The task is to find, among 9 films with (11-20) faces, a crystal with an ionisation energy of 5.03 eV. The tolerance is 0.06 eV. The calculations use PBEsol in CP2K, one candidate at a time. The structures used here were not relaxed with the same method. Their relaxation had been done with r2SCAN.

The following table lists the band gap of the candidates. Each value is taken from earlier calculations.

| candidate | crystal structure | film | band gap (eV) |
|---|---|---|---|
| Ga2SbAs(11-20) | P3m1 | 8.3 Å | 1.01 |
| AlAs(11-20) | wurtzite | 6.0 Å | 1.03 |
| LiBC(11-20) | P6_3/mmc | 6.9 Å | 1.03 |
| GaInAs2(11-20) | P3m1 | 6.2 Å | 0.89 |
| LiNbO3(11-20) | R3c | 5.1 Å | 3.60 |
| In3P2N(11-20) | P3m1 | 3.9 Å | 1.62 |
| LiSbO3(11-20) | R-3 | 7.8 Å | 2.04 |
| RbSrCO3F(11-20) | P-6m2 | 10.5 Å | 3.64 |
| Al4GaSb2As3(11-20) | R3m | 8.3 Å | 0.83 |

For films with (11-20) faces, earlier results link band gap and ionisation energy. When the band gap is larger, the ionisation energy is mostly higher as well. This guides the search. The first crystal tried is RbSrCO3F(11-20). The result is 5.21 eV. The value lies above the target. So the next candidate should have a smaller band gap. We take LiSbO3(11-20), whose band gap is 2.04 eV. The result is 7.45 eV. The value for LiSbO3(11-20) went away from the target. This contradicts the rule of thumb. The band gap is only part of the picture. The search goes on from here. Since the result is too high, the next candidate has a smaller band gap. It is Al4GaSb2As3(11-20), whose band gap is 0.83 eV. The calculation gives 5.01 eV. The result lies within the tolerance. So this is the crystal sought.